Search for a given mean nearest-neighbour distance among crystals of space group P3m1 that contain phosphorus

The target is a mean nearest-neighbour distance of 2.724 Å, within 0.030 Å, among 9 crystals of space group P3m1 that contain phosphorus. Each candidate is calculated in turn with WC, using Quantum ESPRESSO.

Each candidate's mean atomic mass, known beforehand, is given in the following table.

```
candidate	mean atomic mass (u)
AlGaSbP	62.36
ScAlP2	33.47
GaBP2	35.62
AlGaPN	35.42
LaAlP2	56.96
SrMg2AsP	48.43
Al2InP3	43.62
BaMg2AsP	58.37
CaMg2AsP	38.92
```

The choice is guided by earlier results for crystals of space group P3m1 that contain phosphorus: those with a higher mean atomic mass mostly have a larger mean nearest-neighbour distance.

For ScAlP2, the first candidate, the calculation gives 2.416 Å. Since the result falls short of the target, SrMg2AsP follows, its mean atomic mass being higher at 48.43 u. The result is 2.729 Å. The search ends here, since this crystal meets the target of 2.724 Å.